Target volume per atom of Fe3Sn (P6_3/mmc) and the corresponding biaxial strain in the (0001) plane

At what biaxial strain in the (0001) plane does Fe3Sn (P6_3/mmc) have a volume per atom of 14.11 Å³, within 0.01 Å³? This is determined by calculation, using PBE in VASP 6.6.1. Calculations can only be run at the following settings: -0.5, 0, +0.5 and +1 %.

At 0 % the result is 13.93 Å³. The result stands too low, and stretching a crystal usually gives it more volume. On that basis +0.5 % is chosen next and gives 14.02 Å³. A straight line through the last two runs suggests +1.00 %. The nearest setting that can be used is +1 %, giving 14.11 Å³. That is within tolerance. The required setting is +1 %, giving 14.11 Å³ against a target of 14.11 Å³, found in three runs.

All calculations referred to above are set out below in the order performed.

```
strain (%)  volume per atom (Å³)
0                          13.93
0.5                        14.02
1                          14.11
```